SnO2 (rutile): finding the biaxial strain in the (100) plane that gives a target minimum direct gap

This study searches for the biaxial strain in the (100) plane that brings the minimum direct gap of SnO2 (rutile) to 1.92 eV, to within 0.01 eV, using r2SCAN calculations in VASP 6.6.1. Runs can be performed at -2.25, -1.5, -0.75 and 0 %, and at no settings in between.

The search begins at 0 %, with a result of 1.73 eV. The opening run sat at one end of the available settings, and the value it produced was too low. The remaining candidates all lie on one side, so -1.5 % comes next. Its result is 1.92 eV. This meets the target of 1.92 eV within the tolerance, so the search stops after two runs.